# Formation energy among crystals of space group Cm

The search looked for a formation energy of −0.276 eV/atom, within 0.030 eV/atom, among 10 crystals of space group Cm. Each candidate was calculated in turn in VASP 6.6.1 at the rev-vdW-DF2 level.

Values of mean nearest-neighbour distance from earlier calculations were available for all candidates and are given below.

| candidate | mean nearest-neighbour distance (Å) |
|---|---|
| NbW3S8 | 2.4207 |
| AlB4AsN4 | 1.5187 |
| BiSbTe2S | 2.9129 |
| Co3BrCl5 | 2.4214 |
| GeSb2Te3Se | 2.9038 |
| Ta2W4CN5 | 2.1915 |
| BiSbTeSeS | 2.8181 |
| Mg2CdGeO4 | 2.0572 |
| MoPbSe2S2 | 2.5271 |
| MoSn2Se3S3 | 2.5320 |

The search was guided by a trend seen earlier for crystals of space group Cm: where the mean nearest-neighbour distance was larger, the formation energy was mostly higher as well. BiSbTe2S was calculated first. Its formation energy was −0.226 eV/atom. Too high. The search moved to a smaller mean nearest-neighbour distance and chose GeSb2Te3Se, at 2.9038 Å, which gave −0.132 eV/atom. For GeSb2Te3Se, the result departed from the target in spite of its mean nearest-neighbour distance, so the rule of thumb did not fully hold. To bring the value down, BiSbTeSeS was calculated next, its mean nearest-neighbour distance being 2.8181 Å and thus smaller. The result was −0.276 eV/atom. The search ended here, since this was the crystal that had been sought.